This entry determines, by calculations with MACE-MPA-0 in MACE 0.3.16, the pressure that brings the mean nearest-neighbour distance of MgCo4Ge (P-6m2) to 2.358 Å within 0.003 Å. Runs can be performed only at 0, 5, 10 and 15 GPa.

At 0 GPa, the starting point, the result is 2.411 Å. The value so far is too high. Since pressure usually brings the atoms closer together, the next setting is 10 GPa, which gives 2.368 Å. Further along in the same direction, at 15 GPa, the result is 2.351 Å. Settings 10 GPa and 15 GPa, which are neighbours, give results either side of 2.358 Å, and neither lies within the tolerance, so no setting is found. The closest result is that of 15 GPa, namely 2.351 Å. A straight-line estimate puts the target at about 12.9 GPa.